We wanted to find the biaxial strain in the (001) plane at which InCuSe2 (P-4m2) had a density of 5.592 g/cm³, give or take 0.008 g/cm³. For that we ran PET-OMat-S in UPET. Only the settings -2, -1, 0, +1 and +2 % are admissible for the calculations.

The first run, at 0 %, gave 5.507 g/cm³. At this point the value was too low. We knew that stretching a crystal usually lowers its density, so we moved to -2 %, which gave 5.590 g/cm³. So we had hit the target within the tolerance and stopped.